Which of 10 crystals of space group C2/m that contain oxygen has an effective hole mass of 0.60 mₑ, within 0.08 mₑ? The effective hole mass is calculated with PBE in GPAW, one candidate at a time.

The table lists the minimum direct gap of each candidate from earlier calculations.

```
candidate  minimum direct gap (eV)
SiGe3O8                       1.81
MgHfO3                        3.95
Al4GeO8                       3.76
Ti3Bi4O12                     2.46
LiPbIO                        2.50
Cs2CuAgO2                     1.30
HfSi3O8                       3.44
Ta2O5                         3.33
Bi4PBrO4                      0.43
Y6TaNbO14                     3.08
```

Earlier results for crystals of space group C2/m that contain oxygen show that those with a larger minimum direct gap mostly have a larger effective hole mass. This guides the choice.

The first result, for Al4GeO8, is 4.19 mₑ.

This is above the target. A candidate with a smaller minimum direct gap should help, and Bi4PBrO4 has one, at 0.43 eV. Its result is 0.57 mₑ.

This crystal is the one looked for, found after two runs.